We searched for the biaxial strain in the (0001) plane at which TaWSe2S2 (P3m1) had an in-plane stress of -3.6 GPa, allowing a deviation of 0.3 GPa. All runs used rVV10 in the unnamed plane-wave code. We restricted ourselves to -1.5, -0.75, +0.75 and +1.5 %, because no calculations could be carried out at any other setting.

At -0.75 %, the first calculation gave -1.7 GPa.

At this point the value was too high. We knew that more stretching needs more tensile stress, so we chose -1.5 % as the next setting, on the side that this pointed to. It gave -3.5 GPa.

Since this was close enough to the target of -3.6 GPa, no further runs were needed.